How to set the pressure so that WSnO5 (I4mm) reaches a chosen density

At what pressure does WSnO5 (I4mm) reach a density of 5.032 g/cm³, to within 0.020 g/cm³? Calculations with PET-OMAD-S in UPET 0.3.1 can settle this. You can't pick an arbitrary value here. Runs are possible only at 0, 1.5, 3 and 6 GPa.

I started at 0 GPa, which gives 4.884 g/cm³. The value so far is too low. Since pressure raises the density, the next setting to try is 1.5 GPa, and that gives 4.954 g/cm³. A linear estimate from the last two runs says about 3.2 GPa. So the next run is at 3 GPa, the nearest available, giving 5.023 g/cm³. That meets the target within the tolerance, and the search ends here.

For reference, here are all the runs described above, in the order they were made:

```
pressure (GPa),density (g/cm³)
0,4.884
1.5,4.954
3,5.023
```